# Which of the crystals that contain aluminium has the bulk modulus we want

Which of these 15 crystals that contain aluminium has a bulk modulus of 79.4 GPa, within 4.0 GPa? We'll check them one by one, using MACE-MPA-0 in MACE.

Earlier calculations gave the volume per atom for every candidate. The table lists them.

| candidate | structure | volume per atom (Å³) |
|---|---|---|
| YAlN2 | P4/mmm | 12.30 |
| Hf2AlCuO6 | R3 | 11.28 |
| Zn3Al2SnO8 | Cm | 11.13 |
| Al3NiCuPt | Amm2 | 13.58 |
| TiAlCu2 | P4mm | 13.95 |
| Al5Ni | R-3c | 14.74 |
| Al4GaAsP4 | Cm | 21.23 |
| AlBP2 | P-4m2 | 15.77 |
| YSc2AlN4 | P2/m | 11.64 |
| Al2GaInS6 | P-6m2 | 20.95 |
| Ti2TaAl3Co6 | Pmm2 | 12.77 |
| AlInSbN | P3m1 | 22.25 |
| Li3Al2GaO6 | Cm | 10.71 |
| AlGaIn5N7 | R3m | 14.67 |
| Al2Ga2AsP3 | R3m | 21.40 |

Here is a useful trend. Among crystals that contain aluminium, when the volume per atom is larger, the bulk modulus is mostly lower. Earlier results show this. We follow it.

The first run is YAlN2, and it gives 168.6 GPa.

The value is too high, so we move to a larger volume per atom. We take Al2GaInS6 (20.95 Å³) and get 80.1 GPa.

That is within the tolerance of the target. So we have found it, after two runs.